Search over pressure for MoAsBr (R3m). Goal: band gap = 1.565 eV within 0.006 eV. Runs: PBEsol0, VASP. Geometry from a prior relaxation with PBE+D3(BJ). Runs are available only at 0, 0.5, 1 and 2 GPa.

The first calculation, at 0 GPa, gives 1.596 eV. Result of the first run is above the target. That run already sat at the limit of the range, so the search can only move one way. 1 GPa gives 1.528 eV. From a linear fit to the last two runs, target near 0.46 GPa. Closest setting 0.5 GPa gives 1.561 eV. The result is close enough to 1.565 eV. Search ends.